**Finding the biaxial strain in the (0001) plane that gives LiLa2FeO6 (R-3) a chosen volume per atom**

In this part I wanted to find out at which biaxial strain in the (0001) plane the volume per atom of LiLa2FeO6 (R-3) reaches 11.06 Å³, within 0.04 Å³. To answer this I ran calculations with r2SCAN in VASP. My calculations are limited to the settings -2.4, -1.2, 0, +1.2 and +2.4 %.

I started at 0 % and got 11.22 Å³.

The value so far was too high. Since stretching a crystal usually gives it more volume, I moved to -2.4 %, which gave 10.86 Å³.

From a linear estimate based on the last two runs, the target should be at about -1.1 %. I ran the closest available setting, -1.2 %, and got 11.04 Å³.

Since this lies within the tolerance, I took it as the final result and stopped.

Here are all the runs described above, in the order in which I carried them out.

| strain (%) | volume per atom (Å³) |
|---|---|
| 0 | 11.22 |
| -2.4 | 10.86 |
| -1.2 | 11.04 |